Among 10 crystals of two elements, the aim is a transverse speed of sound of 2.7 km/s within 0.1 km/s. Candidates are calculated one after another with PBEsol in VASP. The mean atomic mass, already known, is listed for each candidate below.

| candidate | mean atomic mass (u) |
|---|---|
| LaCd (CsCl type) | 126 |
| Pt2W (Immm) | 191 |
| Ge3C (P-4m2) | 57 |
| NiAs2 (Pa-3) | 70 |
| LaBi (rock salt) | 174 |
| Ag2Te (Cmce) | 114 |
| SiSn (Pmma) | 73 |
| Li3Al2 (R-3m) | 15 |
| ZnTe (P6_222) | 96 |
| Si7C (Pmm2) | 26 |

Among crystals of two elements, a higher mean atomic mass has mostly gone with a lower transverse speed of sound in earlier results, and the search uses this as a guide.

First comes ZnTe, whose transverse speed of sound comes out as 2.1 km/s. This is too low, so a crystal with a lower mean atomic mass comes next: NiAs2, whose mean atomic mass is 70 u. It gives 2.9 km/s. Next is SiSn, with a mean atomic mass of 73 u, closest among the remaining candidates to the estimate of 76 u from a straight line through the last two results. It gives 2.7 km/s. With this crystal found, the search is complete after three runs.